It is asked at which pressure the Debye temperature of NaH (rock salt) reaches 596.88 K, within 7.00 K. The question is answered by calculations with PBEsol in VASP. The settings open to calculation are restricted to 0, 3, 6 and 12 GPa.

At 0 GPa, the first run yields 513.52 K. A value that is too low was obtained in the first run, which used the end point of the range of settings. The remaining settings all lie on one side of it, and 6 GPa is taken next. It gives 594.82 K. With this result the target of 596.88 K is reached within the tolerance, and the search is ended.